## Locating the share of Co replaced by In at which NaCoO2 (R-3m) reached the desired mean nearest-neighbour distance

The search concerned NaCoO2 (R-3m): at which share of Co replaced by In would its mean nearest-neighbour distance be 2.112 Å, within 0.010 Å? It was carried out with PET-OMat-S in UPET. Only the settings 0, 33.3, 66.7 and 100 % were open to calculation.

The first run, at 66.7 %, gave 2.136 Å.

The value was too high. Since one run alone did not indicate the direction, a second one followed at 100 %, giving 2.293 Å.

The previous step had been in the wrong direction. A run on the opposite side, at 33.3 %, gave 2.081 Å.

No setting met the tolerance. The target of 2.112 Å fell between the results for the adjacent settings 33.3 % and 66.7 %, of which 66.7 % came closer with 2.136 Å. Linear interpolation placed the target at about 52 %.